# TiNbN2 (P4/mmm): setting the lattice parameter c by share of N replaced by C

Goal of this search: a lattice parameter c of 4.272 Å for TiNbN2 (P4/mmm), with a tolerance of 0.004 Å. The setting varied is share of N replaced by C. Calculations use LDA in VASP 6.6.1. We may pick from 0, 25, 50, 75 and 100 %. No other setting can be run.

At 75 %, the first run gives 4.340 Å. Above target. To learn which way to move, a second run is made at 50 %. It gives 4.323 Å. The change helped, but the target is not reached yet. Next is 25 %, further along. It gives 4.285 Å. Still short of the target. Going further, to 0 %, gives 4.270 Å. It meets the tolerance. In total the search took four runs.